We seek, among 8 crystals that contain aluminium, a crystal with a minimum direct gap of 0.507 eV to within 0.090 eV. Each candidate is calculated in turn with LAK, using VASP 6.6.1. All structures had first been relaxed with PBE, and the present calculations were carried out on these relaxed structures.

The mean atomic mass is already known for every candidate and is listed in the table below.

| candidate | mean atomic mass (u) |
|---|---|
| AlGa3Sb4 (P-43m) | 90 |
| AlIn3Sb4 (Pmm2) | 107 |
| Al2InN3 (I4/mmm) | 35 |
| Al2B3Sb5 (I-4m2) | 70 |
| La2LuAlO6 (P4/mmm) | 58 |
| YScAl2N4 (Pmm2) | 30 |
| TiAl2PbO6 (Imm2) | 41 |
| GaAlP2 (R3m) | 40 |

Earlier results for crystals that contain aluminium show that those with a higher mean atomic mass mostly have a smaller minimum direct gap. This guides the choice among the candidates. The search starts with YScAl2N4, and the result is 1.609 eV. Since the result exceeds the target, we turn to a higher mean atomic mass and take La2LuAlO6, with 58 u, which gives 2.796 eV. With La2LuAlO6 the result moves away from the target rather than towards it. The mean atomic mass is thus not all that matters, though it still guides the further search. To bring the result down, a crystal with a higher mean atomic mass is chosen, namely AlIn3Sb4 at 107 u, and it yields 0.454 eV. This meets the target 0.507 eV within the tolerance, and the search among the crystals concludes after three runs.